Which of the crystals of space group Pmc2_1 has the wanted minimum direct gap

Calculations with PBEsol in the unnamed code, one candidate at a time, should find which of 9 crystals of space group Pmc2_1 has a minimum direct gap of 3.244 eV within 0.060 eV.

The following table collects the mean nearest-neighbour distance of the candidates, as earlier calculations give it.

| candidate | mean nearest-neighbour distance (Å) |
|---|---|
| ZnBeSe2 | 2.277 |
| MgZnS2 | 2.352 |
| CaAlNO | 1.940 |
| SrSc2HfO6 | 2.093 |
| ZrTiO4 | 1.893 |
| ZnBeS2 | 2.154 |
| MgZnTe2 | 2.668 |
| TiGeO4 | 1.815 |
| ZnBeTe2 | 2.478 |

Among crystals of space group Pmc2_1, a larger mean nearest-neighbour distance mostly goes with a smaller minimum direct gap, as earlier results show. The search uses this to choose its candidates.

A first calculation for MgZnTe2 yields 1.593 eV. Since the value is too low, we choose SrSc2HfO6, with a smaller mean nearest-neighbour distance of 2.093 Å. The calculation gives 4.009 eV. A linear estimate from the last two results points to a mean nearest-neighbour distance near 2.275 Å. The closest remaining candidate is ZnBeSe2 (2.277 Å), which yields 2.335 eV. From a straight line through the last two results, the target corresponds to a mean nearest-neighbour distance of about 2.177 Å. Of the crystals left, ZnBeS2 (2.154 Å) fits best and returns 3.240 eV. So the search ends here, with the crystal it looks for.